Adjustment of the volume per atom of Ti2N2O (Cmc2_1) by variation of the biaxial strain in the (100) plane

The volume per atom of Ti2N2O (Cmc2_1) is to be brought to 16.156 Å³, within 0.040 Å³, by choice of the biaxial strain in the (100) plane. Runs at several settings are calculated with PBEsol in SIESTA 5.4.2. Runs can be performed at the following settings only: -3, -2, -1 and 0 %.

First, -2 % is tried. This gives 15.747 Å³. Because stretching a crystal usually gives it more volume, a value that is too low indicates on which side the next setting should lie. The setting -1 % was taken and yielded 15.990 Å³.

From a straight line through the last two results, the target is expected near -0.3 %. The run is made at 0 % and gives 16.182 Å³. With this, the target of 16.156 Å³ is met within the tolerance, and the search is ended.